# Finding the biaxial strain in the (010) plane that gives MoO3 (Cmcm) a chosen density

For MoO3 (Cmcm), the biaxial strain in the (010) plane is sought at which the density comes to 4.63 g/cm³ (within 0.01 g/cm³). The runs use rev-vdW-DF2 in VASP 6.6.1. Runs are possible only at the following settings: 0, +1, +2 and +3 %.

The search starts at 0 %, which gives 4.70 g/cm³. So far the value is too high, and stretching a crystal usually lowers its density. Hence the next run uses +1 %. Result: 4.67 g/cm³. A straight line through the last two runs reaches the target at about +2.3 %. The nearest available setting is +2 %, which gives 4.63 g/cm³. The target 4.63 g/cm³ is met within the tolerance, and the search ends.